Solution: the strain along [001] under uniaxial stress needed for a given minimum direct gap of SiGe3Sn2N8 (Cm)

The task is to find the strain along [001] under uniaxial stress at which SiGe3Sn2N8 (Cm) has a minimum direct gap of 2.48 eV, to within 0.02 eV. The minimum direct gap is calculated with HSE06@PBE in GPAW. The geometry of each crystal was taken from a previous relaxation with PBEsol. Only the settings -2.4, -1.2, 0, +1.2 and +2.4 % are available for the runs, so the answer has to be one of these.

Starting at +1.2 %, we obtain 2.23 eV.

Since the result is too low and one point alone does not give a direction, a second run follows at +2.4 %. The result is 2.09 eV.

A linear estimate based on the last two runs gives about −0.9 %. Running at the nearest setting, −1.2 %, yields 2.42 eV.

A straight line through the last two runs reaches the target at about −1.9 %. The nearest available setting is −2.4 %, which gives 2.47 eV.

That result is close enough to 2.48 eV, and the search stops after four runs.